It is to be determined at which share of Si replaced by Ge a Young's modulus of 202.54 GPa ± 0.50 GPa is obtained for SiPbC2 (P3m1). PET-MAD-S 1.6+D3(BJ) calculations are run in UPET 0.3.1 for this. Only the settings 0, 33.3, 66.7 and 100 % can be used for the runs.

A starting run at 100 % yields 198.45 GPa. Too low a value was returned by the first run, made at an extreme setting. This left settings on a single side, of which 66.7 % was taken next. It gave 202.62 GPa.

With this, the target of 202.54 GPa is met within the tolerance, and the search is ended. Between the runs, interpolation gives about 67.3 % for exactly 202.54 GPa.